Goal: a longitudinal speed of sound of 3.2 km/s, within 0.2 km/s. Candidates: 13 crystals of three elements. Method: r2SCAN in VASP 6.6.1, one candidate per run.

From earlier calculations, the mean nearest-neighbour distance of each candidate is known:

```
candidate         structure  mean nearest-neighbour distance (Å)
AgNbO3                 C2/m                                 1.96
CaGeO3     cubic perovskite                                 2.02
CuAsN2                I-42d                                 1.88
Rb2SnCl6              Fm-3m                                 2.70
AlAgS2                I-42d                                 2.33
SnPb3Te4               Cmmm                                 3.23
TaVC2                P4/mmm                                 2.17
AlIn2Sb3             C222_1                                 2.73
Hf3CrN4               Pm-3m                                 2.23
PbAs2O6               P-31m                                 1.92
Cd2HgTe3               P3m1                                 2.84
Zr3HfO8               I-42m                                 2.06
Ga4Sb3P               P-43m                                 2.51
```

Earlier results for crystals of three elements give a useful rule. A larger mean nearest-neighbour distance mostly comes with a lower longitudinal speed of sound. So the mean nearest-neighbour distance guides the choice.

1. We calculate AlIn2Sb3 first. It gives 4.0 km/s.
2. This is too high. So the next crystal should have a larger mean nearest-neighbour distance. We take Cd2HgTe3, with mean nearest-neighbour distance 2.84 Å. It gives 3.1 km/s.

This crystal meets the target of 3.2 km/s. The search ends after two runs.